### Search for the biaxial strain in the (001) plane at which InCuSe2 (I-42d) reaches a given density

At which biaxial strain in the (001) plane does the density of InCuSe2 (I-42d) reach 5.654 g/cm³, within 0.006 g/cm³? Calculations with r2SCAN in the unnamed plane-wave code answer this. Calculations can be run at -1.5, -0.75, 0, +0.75 and +1.5 % and at no other settings.

A first run at +1.5 % yields 5.626 g/cm³. So far the value is too low. Given that stretching a crystal usually lowers its density, 0 % is run next and produces 5.684 g/cm³. A straight line through the last two runs reaches the target at about +0.78 %. The nearest available setting, +0.75 %, gives 5.654 g/cm³. With this result inside the tolerance, the search for 5.654 g/cm³ is complete.